Suppose we need the mean nearest-neighbour distance of MoSi2 (I4/mmm) to be 2.595 Å, within 0.002 Å. We find the pressure that achieves this by calculating with revTPSS in VASP at one setting after another. The calculations can only be run at the following settings: 0, 3, 6 and 12 GPa.

To start, we try 6 GPa, which gives 2.579 Å. The result so far is too low. Since pressure usually brings the atoms closer together, the next setting should lie on the side that corrects this, so we ran 3 GPa, which gave 2.586 Å. The last two runs define a straight line, and it meets the target at about -0.9 GPa. Since 0 GPa is the nearest setting we can use, we run there and find 2.594 Å. This result meets the target within the tolerance, so we stopped the search at this point.